**Finding the pressure that gives Li2Mn3GaO8 (R-3m) the wanted mean nearest-neighbour distance**

At what pressure does Li2Mn3GaO8 (R-3m) reach a mean nearest-neighbour distance of 1.852 Å, within 0.003 Å? To find out, I run calculations with PBEsol in VASP 6.6.1. For reference, the settings that can be run are 0, 4, 8, 12 and 16 GPa. Values in between cannot be computed directly.

At 0 GPa the result is 1.920 Å. The value so far is too high. Since pressure usually brings the atoms closer together, the next run moves to 4 GPa, which gives 1.902 Å. Linearly, the last two runs point to about 15.1 GPa. The run at 16 GPa, as close as the settings allow, gives 1.854 Å. The target of 1.852 Å is now met within the tolerance, so the search ends after three runs.

The table below lists all runs described above, in the order in which they were made.

```
pressure (GPa)  mean nearest-neighbour distance (Å)
0                                             1.920
4                                             1.902
16                                            1.854
```